We want the strain along [0001] under uniaxial stress at which BN (wurtzite) has a volume per atom of 6.086 Å³. A deviation of up to 0.008 Å³ is acceptable. The calculations use vdW-DF-cx in SIESTA 5.4.2. The calculations are limited to the settings -1, 0, +1 and +2 %.

Step 1: run at 0 %. The value is 5.982 Å³. We have a value that is too low. It is known that stretching a crystal usually gives it more volume. That points the search toward +2 %. With +2 % we obtain 6.090 Å³. The tolerance is met. The search took two runs. The exact target of 6.086 Å³ would correspond, by interpolation, to about +1.93 %.